At which biaxial strain in the (100) plane does the volume per atom of HfSnTeSe3 (Cm) hit 27.225 Å³, within 0.030 Å³? We find out by running PBE+D3(BJ) calculations in GPAW 26.7.0. Keep in mind that the calculations can only be done at 0, +1, +2 and +3 %.

Starting point: 0 %, which gives 26.730 Å³. So far the result is too low. We know that stretching a crystal usually gives it more volume, so that points to +1 % as the next setting. It gives 26.986 Å³. The straight line through the two most recent runs hits the target around +1.9 %. At +2 %, the nearest available setting, we get 27.214 Å³. That is inside the tolerance, so the search stops here after three runs.